The task is to find, among 12 crystals that contain aluminium, one whose minimum direct gap is 0.95 eV to within 0.10 eV. Each candidate is calculated in turn with mBJ in VASP 6.6.1. The crystal structures were relaxed beforehand with a different method, r2SCAN. We do know one thing in advance: the mean atomic mass of each candidate, listed below.

```json
[
  {"candidate": "LaLuAl2O6", "structure": "I-42m", "mean atomic mass (u)": 46.4},
  {"candidate": "Sc2AlIn2N5", "structure": "R3m", "mean atomic mass (u)": 41.7},
  {"candidate": "AlGa4In3N8", "structure": "Pm", "mean atomic mass (u)": 47.6},
  {"candidate": "BeAl2SiN4", "structure": "I-42m", "mean atomic mass (u)": 18.4},
  {"candidate": "AlIn2P3", "structure": "P3m1", "mean atomic mass (u)": 58.3},
  {"candidate": "ScAlBN3", "structure": "P3m1", "mean atomic mass (u)": 20.8},
  {"candidate": "Sc2Al3InN6", "structure": "Amm2", "mean atomic mass (u)": 30.8},
  {"candidate": "Al4GaAs5", "structure": "Cm", "mean atomic mass (u)": 55.2},
  {"candidate": "Al4Ga2As3P3", "structure": "Pm", "mean atomic mass (u)": 47.1},
  {"candidate": "YTaNbAlO8", "structure": "P2", "mean atomic mass (u)": 43.1},
  {"candidate": "MgZnAl4O8", "structure": "F-43m", "mean atomic mass (u)": 23.3},
  {"candidate": "AlAgHg2Se4", "structure": "I-42m", "mean atomic mass (u)": 106.5}
]
```

Among crystals that contain aluminium, a higher mean atomic mass has mostly gone with a smaller minimum direct gap in earlier results. This tells us where to look first.

We start with MgZnAl4O8. Its minimum direct gap is 6.30 eV.

Too high. We therefore choose AlAgHg2Se4, with a higher mean atomic mass of 106.5 u, and obtain 0.95 eV.

This crystal is the one we were looking for, since its result lies within the tolerance of the target.